The effective hole mass of 9 crystals of 5 elements is to be calculated with PBEsol in CP2K, one candidate at a time, until one meets 0.48 mₑ within 0.06 mₑ.

Values of the band gap from earlier calculations are available for all candidates and appear in the table that follows.

| candidate | structure | band gap (eV) |
|---|---|---|
| LaScTaNbO8 | I-4 | 3.6 |
| BaSrVGaO6 | F-43m | 1.5 |
| BaMgAg2P2O8 | P-3m1 | 1.8 |
| Y2Sc3Al3InN9 | P31m | 0.9 |
| MgZnGeSnO6 | R3 | 1.9 |
| Al2GaInSbAs3 | Amm2 | 0.3 |
| Al3GaSb2AsP | Pm | 0.7 |
| Ba3SrTaNbO9 | P3m1 | 3.0 |
| Ge3Sn2TeSe2S2 | Cm | 0.4 |

Since earlier results for crystals of 5 elements show a larger band gap mostly accompanying a larger effective hole mass, the search among them relied on this tendency. The first candidate is Ba3SrTaNbO9, whose effective hole mass comes out as 1.61 mₑ. The value exceeds the target, so the next candidate has a smaller band gap. This is BaSrVGaO6, with 1.5 eV, and it gives 1.10 mₑ. The result is above the target, so Al3GaSb2AsP, with a smaller band gap of 0.7 eV, is calculated next and gives 0.20 mₑ. From the last two results, a linear estimate suggests a band gap of about 0.9 eV. Among the remaining crystals, Y2Sc3Al3InN9 (0.9 eV) lies nearest and gives 0.48 mₑ. Since this result lies within the tolerance, the crystal is the one sought, and no further candidates were needed.